### Searching crystals of space group Cc for a crystal of given mean nearest-neighbour distance

Goal: find, among 15 crystals of space group Cc, one with a mean nearest-neighbour distance of 2.3129 Å (±0.0200 Å). Each candidate is calculated in turn with PET-MAD-S 1.6 in UPET 0.3.1. For all candidates the mean atomic mass is known already:

\begin{tabular}{lr}
\hline
candidate & mean atomic mass (u) \\
\hline
Cu2GeSe3 & 73 \\
SrLa2P2Cl2 & 71 \\
Al2InN3 & 35 \\
GaCuSeS & 61 \\
Cu3I2Br & 87 \\
PdPtSi2 & 89 \\
RbCdH2I3O & 75 \\
Zn2CdSe3 & 80 \\
Ga2BSb3 & 86 \\
Cu2GeS3 & 49 \\
GaAuS3 & 73 \\
InAuS3 & 82 \\
AlAgSeS & 61 \\
GaCuTeS & 73 \\
AlAuS3 & 64 \\
\hline
\end{tabular}

Going by past results for crystals of space group Cc, those with a higher mean atomic mass mostly show a larger mean nearest-neighbour distance, and the candidate is chosen accordingly. The first candidate is Ga2BSb3, with a mean nearest-neighbour distance of 2.4113 Å. Above the target. A lower mean atomic mass is tried with Zn2CdSe3 (80 u), which gives 2.4833 Å. That went against the rule of thumb: Zn2CdSe3 is further from the target, so more than the mean atomic mass matters. Since the value is too high, the next candidate is SrLa2P2Cl2, whose mean atomic mass is lower (71 u). Result: 2.8845 Å. SrLa2P2Cl2 breaks the rule of thumb and moves away from the target. The mean atomic mass isn't everything. Since the value is too high, the next candidate is Al2InN3, whose mean atomic mass is lower (35 u). Result: 1.9260 Å. A linear estimate from the last two points gives a mean atomic mass of about 50 u. Cu2GeS3 (49 u) is nearest and gives 2.2464 Å. Too low. A higher mean atomic mass should help, so the next candidate is GaCuSeS, with a mean atomic mass of 61 u. It gives 2.3159 Å. It matches 2.3129 Å, which ends the search after six runs.